# A crystal with the wanted density of states near the Fermi level among films that contain hafnium

I looked for a density of states near the Fermi level of 0.661 states/eV per atom, within 0.050 states/eV per atom, among 13 films that contain hafnium. Each candidate was calculated in turn, using PBEsol in VASP 6.6.1.

Earlier calculations give the mean nearest-neighbour distance for each candidate:

\begin{tabular}{lrrr}
\hline
candidate & crystal structure & film & mean nearest-neighbour distance (Å) \\
\hline
Hf3TaPd3Si2(001) & – & 11 Å, Ta at the surface & 2.561 \\
Hf4N3(100) & I4/mmm & 9.0 Å & 2.181 \\
Hf2VCN2(010) & Imm2 & 6.6 Å & 2.120 \\
HfCu(110) & CsCl type & 4.5 Å & 2.596 \\
HfTi2N3(110) & I4/mmm & 6.5 Å & 2.064 \\
Hf3C2N(100) & C2/m & 20.5 Å & 2.247 \\
HfTaSi2(11-20) & R-3m & 5.5 Å & 2.513 \\
HfNi4W(100) & C2/m & 11.7 Å & 2.506 \\
Hf2NbN3(001) & Immm & 14.2 Å & 2.185 \\
HfMnAu(001) & – & 12 Å, Mn at the surface & 2.771 \\
Zr5HfAgAu2(100) & Fmm2 & 4.6 Å & 2.816 \\
HfN(001) & rock salt & 4.5 Å & 2.201 \\
HfNiSi2(100) & Pmn2\_1 & 3.8 Å & 2.386 \\
\hline
\end{tabular}

The choice follows a trend seen for films that contain hafnium: where the mean nearest-neighbour distance is larger, the density of states near the Fermi level is mostly higher too. The first run was for HfNiSi2(100). It gave a density of states near the Fermi level of 0.413 states/eV per atom. The result was below the target. So I went to a larger mean nearest-neighbour distance and chose Hf3TaPd3Si2(001) (2.561 Å). That gave 0.876 states/eV per atom. A straight line through the two latest results hits the target at a mean nearest-neighbour distance of about 2.480 Å. The best match left is HfNi4W(100), at 2.506 Å, and it gave 0.694 states/eV per atom. This one fits, so I stopped here.